The biaxial strain in the (100) plane required for the mean nearest-neighbour distance of TiGeO4 (Cmmm) to reach 1.8963 Å, within a tolerance of 0.0010 Å, is located by a series of PET-MAD-S 1.6 runs in UPET 0.3.1. The accessible settings were limited to -2, -1, 0, +1 and +2 %, and no intermediate values were considered.

The search is started at 0 %, where 1.9048 Å is obtained. -2 % was tried next, because the value so far was too high and stretching a crystal usually moves its atoms apart. It gave 1.8885 Å. A linear estimate from the last two runs places the target near -1.0 %, so the closest available setting, -1 %, is used next and yields 1.8966 Å. With this value, the target of 1.8963 Å is reached within the tolerance after three runs, and the search was stopped.